**Finding the biaxial strain in the (0001) plane that gives Cd7HgTe2S6 (P3m1) the density we want**

The question here is at which biaxial strain in the (0001) plane the density of Cd7HgTe2S6 (P3m1) reaches 5.41 g/cm³, within 0.01 g/cm³. We'll answer it with PBE+D3(BJ) calculations in SIESTA. The runs are limited to -1, 0, +1 and +2 %, with nothing in between.

The first run, at 0 %, gives 5.51 g/cm³. So far the result is too high. The physics helps here: stretching a crystal usually lowers its density. Following that, we pick +2 %, which comes out at 5.41 g/cm³. So we're within the tolerance, and that ends the search.